To find the strain along [001] under uniaxial stress that brings the uniaxial stress of BaZrO3 (cubic perovskite) to -3.9 GPa within 0.7 GPa, runs with PBEsol in VASP 6.6.1 are made at several settings. Runs could be performed at -2.4, -1.2, +1.2 and +2.4 % and at no other settings.

The search begins at -2.4 %, which gives -7.8 GPa.

Here the value was too low, and more stretching needs more tensile stress. The next setting chosen on that basis was -1.2 %, giving -3.7 GPa.

Since this is within the tolerance of the target value, the search was complete after two runs.

An interpolation between the runs puts exactly -3.9 GPa at about -1.26 %.